The aim is to find the biaxial strain in the (100) plane at which the minimum direct gap of ZrPtS4 (P2/m) reaches 0.725 eV, within 0.010 eV. This is determined by calculations with PBE+D3(BJ) in the unnamed code. Runs can be carried out at -4.5, -3, -1.5 and 0 % only.

The search begins at -4.5 %, where the result is 0.574 eV.

At the extreme setting used first, the computed value is too low. The remaining settings lie on a single side, and -3 % is taken next. It gives 0.725 eV.

The deviation from 0.725 eV is within the tolerance. The search is therefore complete after two runs.